For MoP (WC type), the biaxial strain in the (0001) plane giving a Fermi velocity of 6.071 ×10⁵ m/s (within 0.050 ×10⁵ m/s) is determined by a series of PBE runs in CP2K 2026.2. Calculations are available for -1.2, 0, +1.2 and +2.4 % only.

At −1.2 %, the first run yields 6.394 ×10⁵ m/s. Since the value at the extreme setting was already too high, the search is limited to the settings on one side. +1.2 % is tried next and gives 5.740 ×10⁵ m/s. A straight line through the last two runs reaches the target at about 0.0 %. The nearest available setting, 0 %, gives 6.091 ×10⁵ m/s. This result lies within the tolerance, so no further runs are made.

The complete sequence of runs is given in the table below.

| strain (%) | mean Fermi velocity (×10⁵ m/s) |
|---|---|
| −1.2 | 6.394 |
| 1.2 | 5.740 |
| 0 | 6.091 |